This section follows a search for the shear strain between [001] and [110] that brings the mean nearest-neighbour distance of NbAs (I4_1md) to 2.616 Å, with a tolerance of 0.001 Å, based on r2SCAN-L runs in VASP. Runs are available at 0, +1.12, +2.25 and +3.38 % and at no other settings, which means the setting in question can only be one of these.

Starting at +1.12 %, the calculation gives 2.627 Å.

Being too high, this value calls for a second run to settle the direction, made at +2.25 % and giving 2.622 Å.

From a straight line through the last two runs, the target should be reached at about +3.6 %. The next run is therefore made at +3.38 %, the nearest setting available, and gives 2.616 Å.

That is close enough to 2.616 Å to fall within the tolerance, and no further runs were needed.